The question is at which strain along [111] under uniaxial stress the mean nearest-neighbour distance of LaAlO3 (cubic perovskite) reaches 2.037 Å, within 0.001 Å. We answer it with SevenNet-l3i5 calculations in SevenNet. Only -4.5, -3, -1.5 and 0 % are possible settings for a run here.

We start at −3 % and get 2.046 Å. We are too high at the moment. We know that stretching a crystal usually moves its atoms apart. That points to −4.5 %, which gives 2.037 Å. That is inside the tolerance. No further runs are needed.